Here the question is which crystal among 11 crystals that contain chlorine reaches a band gap of 5.3 eV, within 0.2 eV. We calculate the band gap candidate by candidate with LDA in FLEUR MaX-R8.1. The crystal structures used here had been relaxed beforehand with PBEsol.

The following table shows the known mean atomic mass of all candidates.

\begin{tabular}{lrr}
\hline
candidate & structure & mean atomic mass (u) \\
\hline
PbCl2 & Pnma & 92.70 \\
Cs2ScAgCl6 & Fm-3m & 63.13 \\
SrCl2 & fluorite & 52.84 \\
Li3BrCl2 & Immm & 28.60 \\
Ce2AsICl2 & P4mm & 92.16 \\
Cs2AgAuCl6 & I4/mmm & 78.34 \\
Cs2NaGaCl6 & R-3m & 57.12 \\
AuCl & wurtzite & 116.21 \\
RbLaAsCl & R3m & 83.69 \\
Cd2SbCl & P3m1 & 95.51 \\
VCl2 & fluorite & 40.61 \\
\hline
\end{tabular}

Among crystals that contain chlorine, earlier results show that the band gap is mostly smaller when the mean atomic mass is higher, which gives us a sensible order in which to test the candidates. As a first candidate we take RbLaAsCl, which gives 1.6 eV. The result lies below the target. Following the rule of thumb, we pick a crystal whose mean atomic mass is lower, namely VCl2 (40.61 u), and obtain 0.0 eV. The rule of thumb fails for VCl2, whose result lies further from the target than before. The mean atomic mass alone does not settle the matter, and we carry on. Since we are below the target, the next candidate should have a lower mean atomic mass. We choose Li3BrCl2, whose mean atomic mass is 28.60 u, and get 5.3 eV. That makes this crystal the one sought, and no further candidates need to be checked.